### Selection from crystals that contain antimony by maximum zone-centre phonon frequency without LO shift

The question was which of 12 crystals that contain antimony has a maximum zone-centre phonon frequency without LO shift of 362.0 cm⁻¹, within 7.0 cm⁻¹. The maximum zone-centre phonon frequency without LO shift was calculated with PET-OMAD-S+D3(BJ) in UPET, for one candidate at a time.

For each candidate the mean nearest-neighbour distance was known beforehand from earlier calculations, as shown in the following table.

| candidate | structure | mean nearest-neighbour distance (Å) |
|---|---|---|
| GaBSb2 | P-4m2 | 2.375 |
| Sb2TeSe2 | R-3m | 2.849 |
| BiSbTe2S | R3m | 2.924 |
| GaInSbP | P3m1 | 2.455 |
| ScSbSe3 | R3m | 2.682 |
| BiSb3Te4Se2 | Pm | 2.954 |
| Ga2InSb3 | I-4m2 | 2.650 |
| GaIn2Sb3 | Imm2 | 2.675 |
| ZnGeSb2 | I-42d | 2.588 |
| AlGaInSb3 | Cm | 2.647 |
| Al2SbAs | P3m1 | 2.505 |
| BiSbTeSe2 | R3m | 2.873 |

Earlier results for crystals that contain antimony show that those with a larger mean nearest-neighbour distance mostly have a lower maximum zone-centre phonon frequency without LO shift, and this was used to guide the choice of candidates. For ZnGeSb2, the first candidate, the maximum zone-centre phonon frequency without LO shift came out as 231.4 cm⁻¹. Too low a result was obtained, and the next candidate, GaBSb2, was picked for its smaller mean nearest-neighbour distance of 2.375 Å. Its result is 527.5 cm⁻¹. A straight line through the last two results puts the target at a mean nearest-neighbour distance of about 2.494 Å. Of the candidates left, Al2SbAs comes nearest (2.505 Å), and it gave 363.8 cm⁻¹. The tolerance is met, so this is the crystal that was being looked for.